# Search among crystals that contain niobium for a target formation energy

The question was which of 13 crystals that contain niobium had a formation energy of −1.3476 eV/atom, within 0.0500 eV/atom. It was answered by PET-MAD-S 1.6 calculations in UPET 0.3.1, one candidate after another.

Each candidate's mean atomic mass was known beforehand, as listed here.

```json
[
  {"candidate": "NbV2CN2", "structure": "Immm", "mean atomic mass (u)": 39.14},
  {"candidate": "Ti4Nb2C3N3", "structure": "Pm", "mean atomic mass (u)": 37.94},
  {"candidate": "Zr2Ta3NbSn2", "structure": "Pm", "mean atomic mass (u)": 131.95},
  {"candidate": "NbAuGeC", "structure": "R3m", "mean atomic mass (u)": 93.63},
  {"candidate": "NbSe", "structure": "NiAs type", "mean atomic mass (u)": 85.94},
  {"candidate": "TiNbN2", "structure": "P-3m1", "mean atomic mass (u)": 42.20},
  {"candidate": "TaNbP2", "structure": "P-6m2", "mean atomic mass (u)": 83.95},
  {"candidate": "TaNb3C4", "structure": "Pm-3m", "mean atomic mass (u)": 63.46},
  {"candidate": "NbC", "structure": "P6_3/mmc", "mean atomic mass (u)": 52.46},
  {"candidate": "NbRu2", "structure": "I4/mmm", "mean atomic mass (u)": 98.35},
  {"candidate": "LuTiNbAl", "structure": "Pmm2", "mean atomic mass (u)": 85.68},
  {"candidate": "Nb2VCN2", "structure": "C2", "mean atomic mass (u)": 46.13},
  {"candidate": "TaNb3Ru4", "structure": "Cmmm", "mean atomic mass (u)": 107.99}
]
```

Candidates were chosen using a trend seen in earlier results for crystals that contain niobium, where a higher mean atomic mass mostly came with a higher formation energy.

The first candidate was NbV2CN2, with a formation energy of −0.9816 eV/atom. Since the value was too high, Ti4Nb2C3N3 was calculated next, as its mean atomic mass of 37.94 u was lower. The result was −1.3274 eV/atom. Ti4Nb2C3N3 met the target with −1.3274 eV/atom, after two runs.